### Searching crystals that contain niobium for a target maximum zone-centre phonon frequency without LO shift

The search covers 8 crystals that contain niobium. The goal is a maximum zone-centre phonon frequency without LO shift of 274.3 cm⁻¹, within 10.0 cm⁻¹. One by one, candidates get a PBEsol calculation in the unnamed code.

For each candidate, the table shows its known mean atomic mass.

| candidate | structure | mean atomic mass (u) |
|---|---|---|
| Nb8Ru | I4/mmm | 93.81 |
| NbSi2 | Cmcm | 49.69 |
| Nb2NiSi2 | Immm | 60.14 |
| Nb2GeC | P6_3/mmc | 67.61 |
| TiNbMo2 | F-43m | 83.17 |
| Nb4Cu3 | P6/mmm | 80.32 |
| TiNb2C | P6_3/mmc | 61.42 |
| TaNbC2 | P-3m1 | 74.47 |

Earlier results give a useful hint, at least for crystals that contain niobium. The mean atomic masses and maximum zone-centre phonon frequencies without LO shift mostly move in opposite directions. So a candidate with a higher mean atomic mass likely has a lower maximum zone-centre phonon frequency without LO shift. We start with Nb8Ru. The result is 227.9 cm⁻¹. Too low. TiNbMo2 has a lower mean atomic mass, namely 83.17 u, so it comes next. It gives 273.5 cm⁻¹. This is the crystal the search was looking for.